This search looked for the pressure that gave Al3BSb4 (Pmm2) a density of states near the Fermi level of 0.36 states/eV per atom, within 0.01 states/eV per atom. The density of states near the Fermi level was calculated with PBEsol, using GPAW 26.7.0. Calculations could be done only for the settings 0, 1.5, 3 and 4.5 GPa, and no values between or beyond these were available.

The search began at 0 GPa, with a result of 0.27 states/eV per atom. The value from the first run was too low, and that run had been made at one end of the range of settings. This left only settings on one side, and of these 1.5 GPa was run next, giving 0.28 states/eV per atom. The change went the right way but fell short of the target, so I went further, to 3 GPa. It gave 0.31 states/eV per atom. The last two runs, joined by a straight line, pointed to about 5.5 GPa. Since the nearest available setting was 4.5 GPa, the run was made there. It gave 0.36 states/eV per atom. Since this lay within the tolerance, no further runs were needed, and four runs had been made in total.